The question is at which biaxial strain in the (0001) plane the volume per atom of HfN (NiAs type) reaches 10.97 Å³, within 0.05 Å³. This can be answered with calculations using PBEsol in GPAW. Only the following settings can be run: -3, -1.5, 0, +1.5 and +3 %.

The first calculation is at 0 % and yields 11.46 Å³.

So far the result is too high, and because stretching a crystal usually gives it more volume, the search moves to -3 %. That run gives 10.96 Å³.

This result is close enough to 10.97 Å³, and the search ends after two runs.

Interpolated between the calculated points, the setting for exactly 10.97 Å³ is roughly -2.94 %.